We look for the strain along [11-20] under uniaxial stress that brings the volume per atom of AgBiS2 (R-3m) to 21.30 Å³, within 0.01 Å³, using PBEsol calculations in VASP. Only the settings 0, +1.2, +2.4 and +3.6 % are available for calculation.

The search opens at 0 % with a result of 21.23 Å³. The current value is too low. It is known that stretching a crystal usually gives it more volume, so the search shifts to +1.2 % and finds 21.28 Å³. That step helped but fell short, and the next run goes further, to +3.6 %, yielding 21.40 Å³. The results at +1.2 % and +3.6 % enclose the target. At +2.4 %, between the two, the value is 21.34 Å³. Neither +1.2 % nor +2.4 % hits the target within the tolerance, although these neighbouring settings bracket 21.30 Å³. The closest result belongs to +1.2 %, at 21.28 Å³. Drawing a straight line between the two gives an estimate of about +1.6 % for where the target lies.